# Tuning the band gap of NaLaTi2O6 (I-42m) by biaxial strain in the (001) plane

For NaLaTi2O6 (I-42m), the biaxial strain in the (001) plane is sought that gives a band gap of 2.017 eV, with a tolerance of 0.010 eV. All runs use PBEsol in VASP 6.6.1. The protocol allows calculations at -2.4, -1.2, 0, +1.2 and +2.4 % and at no intermediate or further settings.

The first run is made at 0 % and gives 2.080 eV. With the result above the target and only one point available, a probe at +1.2 % follows and yields 2.019 eV. The value is within the tolerance, which ends the search after two runs.